Calculations with PBEsol+DMFT (w2dynamics) are used to find the biaxial strain in the (111) plane that brings the quasiparticle mass enhancement of Ni3Pt (Cu3Au type) to 1.900, within 0.006. Geometries were taken from a preceding PBEsol relaxation. The DMFT results are for the paramagnetic state at 600 K. Calculations are available only at the following settings: -1, 0, +1 and +2 %.

An initial run at 0 % gives 1.951. The value exceeds the target, and the direction of change is not yet known. A run at +2 % gives 2.016.

A straight line through the last two runs reaches the target at about -1.6 %. The nearest available setting, -1 %, gives 1.898. This meets the target of 1.900 within tolerance, and the search stops.